### Identification of a crystal with a given density among crystals that contain carbon

Among 12 crystals that contain carbon, one is sought whose density equals 4.531 g/cm³ to within 0.200 g/cm³. Candidates are calculated in turn with LDA, using VASP. The mean atomic mass is already known for each candidate and is listed below:

| candidate | structure | mean atomic mass (u) |
|---|---|---|
| TiNb2C | P6_3/mmc | 61.4 |
| Sc2CN | P4/mmm | 29.0 |
| TiNbC2 | P-6m2 | 41.2 |
| Si2C | P3m1 | 22.7 |
| GeSnPb4C2 | P3m1 | 130.5 |
| ZrSiC2 | R3m | 35.8 |
| Zr2CN | Pmmn | 52.1 |
| GeC7 | Cm | 19.6 |
| SiC | Pmma | 20.0 |
| NbC | rock salt | 52.5 |
| ZrMoC2 | R-3m | 52.8 |
| GePb5C4 | R3m | 115.7 |

Among crystals that contain carbon, a higher mean atomic mass has generally gone together with a higher density in earlier results, and the search makes use of this.

Si2C is calculated first and gives 3.008 g/cm³.

Being too low, this result points to a crystal with a higher mean atomic mass. The choice falls on Zr2CN (52.1 u), which yields 7.147 g/cm³.

The last two results, joined by a straight line, suggest a mean atomic mass of about 33.5 u. Among the candidates not yet calculated, ZrSiC2 (35.8 u) is closest. It gives 4.594 g/cm³.

Its value lies within the tolerance, and this crystal is accordingly the one that was sought. The search required three runs.